## Selection from crystals of the Cu3Au type by lattice parameter a

Which of 11 crystals of the Cu3Au type has a lattice parameter a of 3.8318 Å, within 0.0200 Å? The lattice parameter a is calculated with SevenNet-0 in SevenNet 0.13.0, one candidate at a time.

Each candidate is listed below with its mean atomic mass, which is already known.

| candidate | mean atomic mass (u) |
|---|---|
| TiCo3 | 56 |
| Ni3Sn | 74 |
| LuPt3 | 190 |
| Cu3Pt | 96 |
| NiPt3 | 161 |
| Co3Pt | 93 |
| Co3Au | 93 |
| NiAu3 | 162 |
| AlCu3 | 54 |
| AlPt3 | 153 |
| ScPd3 | 91 |

As a guide, earlier data on crystals of the Cu3Au type show that the lattice parameter a is mostly larger for those whose mean atomic mass is higher. First, TiCo3 is calculated. Its lattice parameter a is 3.6005 Å. This is below the target, so the next candidate has a higher mean atomic mass: AlPt3, with a mean atomic mass of 153 u. It gives 3.9244 Å. With the result too high, the search turns to a lower mean atomic mass. Cu3Pt, with 96 u, gives 3.7187 Å. Outcome of the screening: no match. Expected range of mean atomic mass, from the results and the search rule: 96 u to 153 u. Untried candidates in that range: none. Closest computed value: 3.9244 Å, for AlPt3.